Target minimum direct gap in crystals of space group P4mm

Goal: find one of 9 crystals of space group P4mm with a minimum direct gap of 2.28 eV, within 0.03 eV. Candidates are calculated one by one with PBEsol in PySCF 2.15.1. Before these calculations, all structures had been relaxed with PBE.

Candidates and their known mean atomic mass:

| candidate | mean atomic mass (u) |
|---|---|
| PbTiO3 | 61 |
| CaTiO3 | 27 |
| RbTaO3 | 63 |
| BaTiO3 | 47 |
| Cs2Sn2Br3Cl3 | 85 |
| SrTiO3 | 37 |
| ZrTiSn2O6 | 47 |
| TiGeO3 | 34 |
| Ca2ZrTiO6 | 32 |

In earlier results for crystals of space group P4mm, the mean atomic mass and the minimum direct gap mostly move in opposite directions. A higher mean atomic mass points to a smaller minimum direct gap. This guides the search. First candidate: CaTiO3. Result: 2.90 eV. Too high. We pick a candidate with a higher mean atomic mass, BaTiO3 (47 u). The result is 2.30 eV. This is the crystal the search looked for.